## Search among crystals that contain calcium for a specified effective hole mass

The task is to find, among 12 crystals that contain calcium, one whose effective hole mass equals 2.7 mₑ within 0.1 mₑ. Each candidate is calculated in turn with VASP at the r2SCAN level.

The table below lists the candidates together with their band gap, as obtained in earlier calculations.

```
candidate	structure	band gap (eV)
CaCO3	R-3c	5.730
CaHgC2O6	R-3	2.518
CaHfN2	I4_1/amd	0.530
CaSO4	I4_1/a	6.863
BaCaTi2O6	P4mm	2.230
SrCa2P2	P-3m1	1.980
Ca2HgC3N6	C2/m	1.891
Ca4H7F	P-43m	1.548
Ca3GeS	Pnma	0.923
SrCaSi	Pnma	0.684
Ca3SeO2	P-3m1	1.740
Ca2MgO3	P-3m1	4.561
```

In earlier results for crystals that contain calcium, the band gap and the effective hole mass mostly rise together: a larger band gap is accompanied by a larger effective hole mass. The choice of candidates follows this trend. The first candidate is BaCaTi2O6, and its effective hole mass comes out as 1.4 mₑ. As the value lies below the target, Ca2MgO3 is selected, having a larger band gap of 4.561 eV. It gives 0.9 mₑ. For Ca2MgO3, the rule of thumb fails, as the result departs from the target. Other factors besides the band gap must play a part, and the search proceeds. As the value lies below the target, CaSO4 is selected, having a larger band gap of 6.863 eV. It gives 4.6 mₑ. By a straight line through the last two points, the target lies near a band gap of 5.681 eV. CaCO3, with 5.730 eV, comes closest and gives 2.7 mₑ. This is the crystal that was sought, and the search ends after four runs.